**Screening crystals that contain magnesium for a target minimum direct gap**

Calculations with HSE06@PBE, performed in GPAW 26.7.0 for one candidate at a time, are used to find which of 14 crystals that contain magnesium has a minimum direct gap of 2.8 eV to within 0.2 eV. All structures were first relaxed using PBEsol, and the present calculations were performed on these relaxed structures.

As a basis for the selection, the table lists the previously known mean atomic mass of each candidate.

| candidate | mean atomic mass (u) |
|---|---|
| NaMgHBr2 (Pmmm) | 42 |
| MgSiN2 (Pna2_1) | 20 |
| MgZnCdO3 (Cm) | 42 |
| MgSe2 (Pa-3) | 61 |
| Mg2TeS (P3m1) | 52 |
| MgSnO3 (R32) | 38 |
| Mg2SiSnO6 (R3) | 29 |
| MgCdTe2 (P-4m2) | 98 |
| Mg2AlGa3O8 (R-3m) | 29 |
| MgZn2Se2S (I-4m2) | 58 |
| MgCd3Te4 (P-4m2) | 109 |
| CaMg2Bi2 (P-3m1) | 101 |
| Rb2MgZnF6 (P4/mmm) | 37 |
| KMgAs (P6_3mc) | 46 |

The choice of candidates is guided by earlier results for crystals that contain magnesium, in which a higher mean atomic mass mostly accompanies a smaller minimum direct gap.

Rb2MgZnF6 is calculated first. Its minimum direct gap is 8.2 eV.

As the result exceeds the target, the next candidate should have a higher mean atomic mass. MgCd3Te4, at 109 u, is chosen and yields 1.9 eV.

A linear estimate from the two latest results gives a mean atomic mass of approximately 99 u. Of the candidates not yet calculated, MgCdTe2 lies nearest at 98 u, and it yields 2.3 eV.

Since the result is too low, the search moves to a lower mean atomic mass. The candidate MgZn2Se2S, whose mean atomic mass is 58 u, gives 3.0 eV.

It is thus the crystal that was sought, and the search ends here.